Question: at what share of As replaced by P is the lattice parameter b of Al4Ga2Sb3As3 (Pm) equal to 4.0956 Å, within 0.0040 Å? Method: PBEsol calculations with the unnamed plane-wave code. Keep in mind that runs can be done at 0, 33.3, 66.7 and 100 % and nowhere in between.

The first run, at 66.7 %, gives 4.1234 Å. We are too high, and a single run says nothing about the direction. So we also run at 100 %, which gives 4.0967 Å. That is close enough to 4.0956 Å, so we stop.